**Finding the strain along [0001] under uniaxial stress that gives Si4PbC5 (R3m) a target transverse strain**

Problem: find the strain along [0001] under uniaxial stress for which the transverse strain of Si4PbC5 (R3m) is −0.127 %, within 0.010 %. Method: calculations with PET-OMat-S, carried out in UPET. Runs are possible at -1, -0.5, +0.5 and +1 % and at no other setting.

A first run is made at −0.5 %, and it gives 0.066 %. The value so far is too high. Since a crystal that is stretched in one direction usually shrinks across it, the next setting to try is +0.5 %, which gives −0.062 %. From a straight line through the two latest points, the target should be near +1.01 %. At +1 %, the nearest possible setting, we get −0.123 %. Since this value lies within the tolerance, no further run is needed.